# Selecting from crystals of space group P-4m2 a crystal with a required basal-plane lattice thermal conductivity at 300 K

The target is a basal-plane lattice thermal conductivity at 300 K of 84 W/(m K), within 3 W/(m K), among 12 crystals of space group P-4m2. Calculations with PET-OMAD-S in UPET were done for one candidate at a time.

The table below lists the transverse speed of sound of each candidate, taken from earlier calculations.

| candidate | transverse speed of sound (km/s) |
|---|---|
| GaInAs2 | 2.3 |
| In2SbP | 2.1 |
| Mg3HgS4 | 2.2 |
| CdZnS2 | 2.3 |
| CuInS2 | 2.2 |
| Cd3HgS4 | 1.7 |
| In2AsP | 2.3 |
| GaAlN2 | 4.7 |
| GaInN2 | 3.3 |
| AlBAs2 | 3.5 |
| Be2TeS | 3.5 |
| Be4Te3Se | 2.9 |

For crystals of space group P-4m2, earlier results suggest that a higher transverse speed of sound usually goes with a higher basal-plane lattice thermal conductivity at 300 K. This trend helped to decide which candidate to try next.

1. For the first candidate, In2SbP, the basal-plane lattice thermal conductivity at 300 K is 13 W/(m K).
2. Since the result is too low, I moved to AlBAs2, whose transverse speed of sound is higher at 3.5 km/s, and this gives 84 W/(m K).

The result is within the tolerance of the target, which means this is the crystal being looked for. The search took two runs.